Biaxial strain in the (001) plane as a handle on the volume per atom of Pb6Te3SeS2 (Pmmm)

The question is at which biaxial strain in the (001) plane the volume per atom of Pb6Te3SeS2 (Pmmm) reaches 31.987 Å³, within 0.060 Å³. I answered it with HSE06 calculations in the unnamed plane-wave code. For reference, the setup only allows runs at -1.5, -0.75, 0, +0.75 and +1.5 %.

First run: −0.75 %, giving 31.026 Å³.
The value so far is too low. Since stretching a crystal usually gives it more volume, the next setting to try is +0.75 %, which gave 31.653 Å³.
A straight-line fit to the last two runs points to about +1.55 %. The nearest setting is +1.5 %, with a result of 31.970 Å³.
That's within the tolerance, so the search is done.

For reference, this table lists every run from above in the order they were done.

```
strain (%)	volume per atom (Å³)
-0.75	31.026
0.75	31.653
1.5	31.970
```